We want the biaxial strain in the (0001) plane that brings the volume per atom of BiSe (P-3m1) to 29.19 Å³, with a tolerance of 0.04 Å³. To find it, we run calculations with PBE+D3(BJ) in GPAW 26.7.0 at several settings. Keep in mind that results can be obtained for -1.6, -0.8, 0, +0.8 and +1.6 % only, so those are the settings we can check.

The first run, at -1.6 %, gives 28.66 Å³. With the result too low, we use a piece of physics: stretching a crystal usually gives it more volume. That puts the next setting at 0 %, and the calculation gives 29.02 Å³. Drawing a straight line through the last two points, we expect the target near +0.76 %. We run the closest setting, +0.8 %, and get 29.21 Å³. We are within the tolerance now, and the search stops.